The task: find the biaxial strain in the (0001) plane at which AlInCdO4 (R3m) has a maximum zone-centre phonon frequency without LO shift of 669.17 cm⁻¹, to within 0.60 cm⁻¹. Each run is a PBEsol calculation in VASP. Only the settings -0.75, 0, +0.75 and +1.5 % are available for runs.

At 0 %, the first result is 671.64 cm⁻¹. This is above the target, but one point does not give a direction. A second run at +1.5 % gives 680.87 cm⁻¹. A linear estimate from the last two runs points to about -0.40 %, so we run at -0.75 %, the closest setting, and get 668.76 cm⁻¹. This meets the target within the tolerance, and the search ends.